At which shear strain between [001] and [110] does the electron–phonon coupling constant of Ir (fcc) reach 0.436, within 0.003? Calculations with r2SCAN in the unnamed plane-wave code answer this. Results can be obtained at 0, +2.25, +4.5 and +6.75 % only.

At 0 %, the first calculation gives 0.429.

At the extreme setting of the first run, the value is too low. This leaves settings on one side only. The search moves to +2.25 %. It gives 0.437.

The result is close enough to the target. No further runs are needed.

The runs, interpolated, place exactly 0.436 near +1.97 %.